### Lattice parameter c of SiC (Pnnm) as a function of pressure

The aim is to find the pressure for which SiC (Pnnm) has a lattice parameter c of 2.987 Å, to within 0.004 Å. Calculations with PBE+D3(BJ), carried out in CP2K, serve this purpose. Results can be obtained at 0, 4, 8, 12 and 16 GPa, and at no other settings.

The first run, at 0 GPa, gives 3.060 Å. It is known that pressure usually shortens the lattice parameters. As the value at this stage is too high, the search proceeds to 8 GPa, which gives 3.021 Å. The last two runs, joined by a straight line, indicate the target at roughly 15.0 GPa. The closest setting that can be used is 16 GPa, where the result is 2.988 Å. The target is thereby reached within the tolerance, and the search closes after three runs.